At which share of C replaced by N does the volume per atom of HfC (rock salt) reach 11.87 Å³, within 0.04 Å³? Calculations with SevenNet-0 in SevenNet answer this. Calculations can be done at 0, 25, 50, 75 and 100 % and at no other setting.

The first value, obtained at 0 %, is 12.57 Å³.

A value that is too high at the outermost setting leaves a single direction open. The search therefore continues with 50 % and obtains 12.10 Å³.

A straight line through the last two runs reaches the target at about 74 %. The nearest setting available is 75 %, which gives 11.88 Å³.

The result lies close enough to 11.87 Å³, so the search stops after three runs.